**Finding the strain along [100] under uniaxial stress that gives Na2TaNbO6 (P4/mmm) a chosen density**

The task here is to find the strain along [100] under uniaxial stress that brings the density of Na2TaNbO6 (P4/mmm) to 5.61 g/cm³, with a tolerance of 0.01 g/cm³. The answer comes from calculations with PBEsol using VASP 6.6.1. Calculations are available only at the following settings: -4.5, -3, -1.5 and 0 %.

A first run at -4.5 % yields 5.81 g/cm³. The value so far is too high. Since stretching a crystal usually lowers its density, the next setting should lie on the side this indicates, so we try -1.5 %. It gives 5.68 g/cm³. If we draw a straight line through the last two results, it meets the target near +0.1 %. We run at 0 %, the closest setting available, and obtain 5.62 g/cm³. The search therefore ends after three runs, since the result is within the tolerance.

To summarize, the table that follows gives each run in turn, in the order in which they were made.

```json
[
  {"strain (%)": -4.5, "density (g/cm³)": 5.81},
  {"strain (%)": -1.5, "density (g/cm³)": 5.68},
  {"strain (%)": 0, "density (g/cm³)": 5.62}
]
```